Among 12 point defects in crystals that contain arsenic, one with a change in volume per atom of 0.65 % is wanted. Results within 0.10 % count as a match. The change in volume per atom comes from PBE calculations in GPAW 26.7.0, done for one candidate after another.

The table below lists the distance to the site's neighbours of each candidate. These values come from earlier calculations.

| candidate | crystal structure | defect | mean distance to neighbours (Å) |
|---|---|---|---|
| Ba4MgZnAs4 | I222 | 25% Cs | 3.581 |
| Ga3AlAs4 | Pm | 8.33% Zn | 2.469 |
| AlGa7As5P3 | Pm | 14.3% Si | 2.430 |
| AlTlAsP | P3m1 | 25% Sn | 2.868 |
| In4Sb3As | P-43m | Se-doped, cell of 32 atoms | 2.849 |
| Al3In3As5P | P3m1 | Zn-doped, cell of 36 atoms | 2.504 |
| Al3AsP2 | Cm | Ge-doped, cell of 24 atoms | 2.478 |
| Al5SbAs4 | I-4 | Si-doped, cell of 40 atoms | 2.453 |
| Al4SbAs3 | Amm2 | 16.7% Ge | 2.472 |
| AlIn2Sb2As | Imm2 | 25% Se, −4.5% biaxial strain in the (001) plane | 2.760 |
| Al4Ga2As5P | P3m1 | 25% Be | 2.328 |
| Al3Ga3As4P2 | P3m1 | 11.1% Si | 2.374 |

Among point defects in crystals that contain arsenic, a larger distance to the site's neighbours mostly goes with a larger change in volume per atom. This is known from earlier results. It helps us choose the next candidate.

The first crystal to be calculated is Zn-doped Al3In3As5P. It gives -0.30 %. The last result is below the target. So I looked for a larger distance to the site's neighbours. AlIn2Sb2As with 25% Se has a distance to the site's neighbours of 2.760 Å and gives 0.58 %. The target of 0.65 % is met within the tolerance. The search over crystals took two runs.